Here the question is which of 11 sheets that contain selenium reaches a minimum direct gap of 1.10 eV within 0.05 eV, answered by calculating one candidate at a time with PBE+D3(BJ) in VASP 6.6.1.

Listed below is the mean nearest-neighbour distance for each candidate, as known from earlier calculations.

```
candidate                      form  mean nearest-neighbour distance (Å)
AlGaIn2Se6                 2 layers                               2.4971
Pt4TeSe4S3             single layer                               2.4586
Pt4SeS7                single layer                               2.3980
ZrSe2                      4 layers                               2.6875
Zr2TiSe3S3             single layer                               2.5127
W2Se3S                     3 layers                               2.4722
SbAsTeSe2   turned 180°, Se over Se                               2.7720
Bi4Te4SeS              single layer                               3.0278
Al2SeS         parallel, Se over Al                               2.3830
AgBiP2Se6                  2 layers                               2.3385
NbBiSe2S2                  2 layers                               2.5238
```

Among sheets that contain selenium, a larger mean nearest-neighbour distance has mostly gone with a smaller minimum direct gap in earlier results, and the choice of candidates follows this trend.

For NbBiSe2S2, the first candidate, the result is 0.30 eV. Since the value falls short, a candidate with a smaller mean nearest-neighbour distance comes next. That is AgBiP2Se6 (2.3385 Å), which gives 1.44 eV. The linear estimate based on the last two results is a mean nearest-neighbour distance of about 2.3938 Å. Of the candidates not yet calculated, Pt4SeS7 (2.3980 Å) lies nearest and yields 1.88 eV. Contrary to the rule of thumb, the value for Pt4SeS7 lies further from the target, which indicates that the mean nearest-neighbour distance alone does not decide the outcome. As the value is above the target, AlGaIn2Se6 is chosen next for its larger mean nearest-neighbour distance of 2.4971 Å, and it gives 1.08 eV. This crystal is therefore the one sought, and the search ends here.